The biaxial strain in the (100) plane is sought at which CoPdPt2Si4 (Pm) has a mean nearest-neighbour distance of 2.373 Å (tolerance 0.002 Å). Runs are done with PET-OMat-S in UPET. Calculations are restricted to the settings -2, -1, 0, +1 and +2 %.

Starting at +2 %, the result is 2.391 Å. Status: the value is too high. It is known that stretching a crystal usually moves its atoms apart. Setting +1 % lies on the side this indicates, and its result is 2.381 Å. A straight line through the last two runs reaches the target at about +0.2 %. The nearest available setting, 0 %, gives 2.372 Å. The search ends here, since the result is close enough to the target. Total: three runs.